We search 11 crystals that contain aluminium for a maximum zone-centre phonon frequency without LO shift of 392.3 cm⁻¹ within 20.0 cm⁻¹, running SevenNet-0 in SevenNet 0.13.0 on one candidate after another. Earlier calculations give the bulk modulus of each candidate, as listed below.

| candidate | structure | bulk modulus (GPa) |
|---|---|---|
| MnAlFeSb | P2_1 | 101 |
| Y2Zr3Al3 | Amm2 | 67 |
| Hf6AlC7 | R-3m | 243 |
| AlIn3Bi2P2 | P1 | 40 |
| Sc2AlRuO6 | R3 | 187 |
| Al2GaBSb4 | P3m1 | 47 |
| AlGaB2N4 | P3m1 | 258 |
| AlCuO2 | R-3m | 164 |
| Al2FeRu | P4/mmm | 145 |
| AlGa3S6 | Cm | 65 |
| LuScAl2S6 | P2_1/c | 70 |

For crystals that contain aluminium, earlier results link a higher bulk modulus to a higher maximum zone-centre phonon frequency without LO shift in most cases, and the search follows this trend.

Starting with AlGaB2N4, we obtain 1105.4 cm⁻¹.

The result exceeds the target. We move to a lower bulk modulus and take AlIn3Bi2P2 (40 GPa), which yields 386.8 cm⁻¹.

This crystal satisfies the target of 392.3 cm⁻¹ within the tolerance, and the search closes after two runs.